## Choice of shear strain between [001] and [010] for a required minimum direct gap in Si5GeN8 (Cc)

The minimum direct gap of Si5GeN8 (Cc) depends on the shear strain between [001] and [010]. Target: 4.05 eV, tolerance 0.01 eV. Each run is a PBEsol calculation in GPAW. We can run at 0, +2.25, +4.5 and +6.75 % and at no other setting.

At 0 %, the first calculation gives 4.16 eV.
The first run used a setting at the end of the range. Its result was too high. Only settings on one side remain. The next run uses +2.25 %. It gives 4.15 eV.
The step was too small. Going further, to +6.75 %, gives 4.06 eV.
This is within the tolerance. The search ends after three runs.